**Finding the biaxial strain in the (001) plane that gives Si2GeSn (Pmm2) a chosen volume per atom**

The question now is at which biaxial strain in the (001) plane the volume per atom of Si2GeSn (Pmm2) reaches 23.430 Å³, to within 0.030 Å³. I answer it with LDA calculations in VASP. For this question I work with the settings 0, +0.75, +1.5 and +2.25 % only, because those are the ones at which a run can be done.

Starting at +2.25 %, I find 24.026 Å³.
So far the result is too high, and I know that stretching a crystal usually gives it more volume. That points me to +1.5 %. It gives 23.837 Å³.
A straight line through the last two runs reaches the target at about -0.12 %. The nearest setting available is 0 %, which gives 23.446 Å³.
That is within the tolerance, so I stop here.